For CaZn2 (Imma), we search for the pressure that brings the lattice parameter c to 7.338 Å within 0.007 Å. Each run is a PBEsol calculation in GPAW. For this question the available settings are 0, 1, 2 and 3 GPa. Intermediate values cannot be run.

We start at 0 GPa and obtain 7.390 Å. The result so far is too high, and pressure usually shortens the lattice parameters. On that basis the search continues with 1 GPa, which returns 7.338 Å. Since this is within the tolerance, we stop here.